**Films that contain tellurium: search by electron affinity**

Target: an electron affinity of 3.558 eV ± 0.050 eV, among 10 films that contain tellurium. Each electron affinity is calculated individually with HSE06@PBE in GPAW. The geometries used here were relaxed with PBEsol in a separate step. Earlier calculations give the following values of band gap for the candidates.

```json
[
  {"candidate": "Zn2CdTe3(100)", "crystal structure": "I-4m2", "film": "8.8 Å", "band gap (eV)": 2.4},
  {"candidate": "TeO2(001)", "crystal structure": "P4_32_12", "film": "9.3 Å", "band gap (eV)": 3.8},
  {"candidate": "ZrGeTe4(110)", "crystal structure": "Cmc2_1", "film": "3.8 Å", "band gap (eV)": 1.8},
  {"candidate": "Zn2Te3O8(001)", "crystal structure": "C2/c", "film": "11.5 Å", "band gap (eV)": 4.8},
  {"candidate": "ZnTe(10-10)", "crystal structure": "P6_3mc", "film": "7.4 Å", "band gap (eV)": 2.3},
  {"candidate": "MgTe(10-10)", "crystal structure": "wurtzite", "film": "15.8 Å", "band gap (eV)": 3.2},
  {"candidate": "Cd2TeSe(11-20)", "crystal structure": "P3m1", "film": "4.4 Å", "band gap (eV)": 2.9},
  {"candidate": "Mg3TeSeS(11-20)", "crystal structure": "P3m1", "film": "6.4 Å", "band gap (eV)": 3.1},
  {"candidate": "SnPbTe2(11-20)", "crystal structure": "R-3m", "film": "9.0 Å", "band gap (eV)": 1.0},
  {"candidate": "YAgTe2(100)", "crystal structure": "P-42_1m", "film": "10.4 Å", "band gap (eV)": 1.3}
]
```

Earlier results for films that contain tellurium show that those with a larger band gap mostly have a smaller electron affinity. This guides the choice of the next candidate. First, SnPbTe2(11-20) is calculated, giving an electron affinity of 3.718 eV. Above the target, so the search turns to a larger band gap. YAgTe2(100), at 1.3 eV, yields 4.292 eV. YAgTe2(100) goes against the rule of thumb: its result is further from the target, so other factors besides the band gap matter. Since the value is too high, we choose Zn2CdTe3(100), whose band gap is larger at 2.4 eV. The result is 3.204 eV. A linear estimate from the last two results points to a band gap near 2.0 eV. The closest remaining candidate is ZrGeTe4(110), at 1.8 eV, with a result of 3.525 eV. It is the crystal that was looked for, found after four runs.